## Searching crystals of space group R-3c for a target minimum direct gap

Which of 10 crystals of space group R-3c had a minimum direct gap of 2.5 eV, within 0.2 eV? To find out, we calculated the minimum direct gap of one candidate at a time, using HSE03 in VASP 6.6.1. The structures used here came from an earlier relaxation with PBEsol.

Before starting, we collected the known mean atomic mass of each candidate in a table.

```
candidate,mean atomic mass (u)
LiTaO3,47.18
In2O3,55.53
TiHgO3,59.29
Sc2O3,27.58
Ga2O3,37.49
LiBiO3,52.78
LiNbO3,29.57
YAlO3,32.78
Al2O3,20.39
AlF3,20.99
```

Among crystals of space group R-3c, a higher mean atomic mass had mostly gone together with a smaller minimum direct gap in earlier results. This pattern helped us decide which candidate to try.

We began with Al2O3 and obtained a minimum direct gap of 7.7 eV. We were above the target. Following the rule of thumb, we tried LiTaO3, whose mean atomic mass of 47.18 u is higher. The result was 4.6 eV. The last value was too high, so we looked for a higher mean atomic mass. With 59.29 u, TiHgO3 fit, and it gave 2.6 eV. Its result fell within the tolerance of the target, and we ended the search after three runs.